## Picking a crystal by its ionisation energy from films that contain oxygen

Among 12 films that contain oxygen, which reaches an ionisation energy of 4.414 eV to within 0.100 eV? Quantum ESPRESSO 7.5 calculations with PBE, one candidate at a time, will tell. Earlier calculations give the following mean nearest-neighbour distances for the candidates.

| candidate | crystal structure | film | mean nearest-neighbour distance (Å) |
|---|---|---|---|
| Mg2TiGeO6(0001) | – | 9 Å, Ge at the surface | 1.844 |
| Cs2HgO2(110) | I4/mmm | 6.4 Å | 2.334 |
| GeSnO4(010) | P2_1/c | 9.4 Å | 1.909 |
| LiInO2(001) | I4_1/amd | 9.5 Å | 2.177 |
| Al2O3(0001) | R-3c | 13.1 Å | 1.830 |
| Y2O3(0001) | R-3c | 12.7 Å | 2.190 |
| NbVO5(010) | Cm | 3.7 Å | 1.744 |
| SiO2(001) | rutile | 6.7 Å | 1.715 |
| Lu2Sc2SeO5(001) | – | 12 Å, Se at the surface | 2.173 |
| AlGaO3(100) | C2/m | 10.4 Å | 1.848 |
| InCu3O2(0001) | R-3m | 13.1 Å | 1.958 |
| HfSnO4(001) | P2_1/c | 10.8 Å | 2.024 |

In earlier results for films that contain oxygen, mean nearest-neighbour distances and ionisation energies mostly move in opposite directions: a larger mean nearest-neighbour distance, a lower ionisation energy. The selection follows this trend.

The first candidate is NbVO5(010), with an ionisation energy of 6.864 eV.

Since that is too high, InCu3O2(0001), with a larger mean nearest-neighbour distance of 1.958 Å, is next. Result: 4.352 eV.

It meets the target 4.414 eV, and the search ends with this crystal.